**Matching a required effective electron mass within crystals of space group P4/mmm**

We search 11 crystals of space group P4/mmm for an effective electron mass of 0.43 mₑ within 0.01 mₑ, running PBEsol in VASP 6.6.1 on one candidate after another. For each candidate, the band gap is known from earlier calculations and appears in the following table.

\begin{tabular}{lr}
\hline
candidate & band gap (eV) \\
\hline
ScTa2AgO7 & 1.43 \\
CaMgSe2 & 1.29 \\
Ba2AlSbO6 & 0.38 \\
K2NbSbO6 & 0.57 \\
AlAg2F5 & 1.59 \\
KScSn2O6 & 1.47 \\
Al2InF9 & 4.46 \\
SrZrSnPbO6 & 1.99 \\
Cs3LiIBrCl2 & 3.44 \\
NaSn2BiO6 & 1.75 \\
CaZrAl2O6 & 1.75 \\
\hline
\end{tabular}

Earlier results show a trend within crystals of space group P4/mmm. A larger band gap mostly comes with a larger effective electron mass, which points to the next candidate. First, Cs3LiIBrCl2 yields 0.50 mₑ. To bring the value down, we pick a crystal with a smaller band gap, SrZrSnPbO6 at 1.99 eV. It gives 0.43 mₑ. This crystal fits the target of 0.43 mₑ, and the search stops here.